### Search for the biaxial strain in the (110) plane that yields a target in-plane stress in AlRu (CsCl type)

The biaxial strain in the (110) plane required for the in-plane stress of AlRu (CsCl type) to reach −8.14 GPa, within a tolerance of 0.70 GPa, is located by a series of LDA runs in VASP 6.6.1. Only the settings -1.6, -0.8, +0.8 and +1.6 % were accessible to the calculations.

An initial run at −0.8 % yields −3.72 GPa.

The current value was too high. Given that more stretching needs more tensile stress, a run at −1.6 % was carried out, and −7.75 GPa was found.

The result falls within the tolerance, and the search was terminated at this point.